The share of C replaced by Ge is sought at which C (diamond) has a mean nearest-neighbour distance of 2.062 Å (tolerance 0.040 Å). Runs are done with LDA in CP2K. Runs can only be made at the following settings: 0, 25, 62.5, 87.5 and 100 %.

A first run at 100 % gives a value of 2.421 Å. With 87.5 %, the next run gives 2.196 Å. This follows from the first run, which used the outermost setting and returned a value that was too high, so only one side of the range was left to search. Not far enough yet. At 62.5 %, further along, the value is 2.052 Å. This is within tolerance of the target, and the search ends. From the runs, the setting for exactly 2.062 Å is estimated by interpolation at about 64.2 %.